At which share of Sb replaced by Bi does the density of GaSb (zinc blende) reach 6.53 g/cm³, to within 0.09 g/cm³? Calculations with PBEsol in VASP 6.6.1 are used to find out. Calculations can be run only at the following settings: 0, 25, 50, 75 and 100 %.

A first calculation at 25 % yields 6.04 g/cm³. Too low, then. Since one run alone does not indicate the direction, we make a second at 75 % and obtain 6.91 g/cm³. The last two points, joined by a straight line, reach the target at about 53 %. The closest available setting, 50 %, gives 6.49 g/cm³. The value lies inside the tolerance, so the search finishes with three runs.

Taken together, the runs form the table below, arranged in the order in which they were made.

```
share replaced (%)  density (g/cm³)
25                             6.04
75                             6.91
50                             6.49
```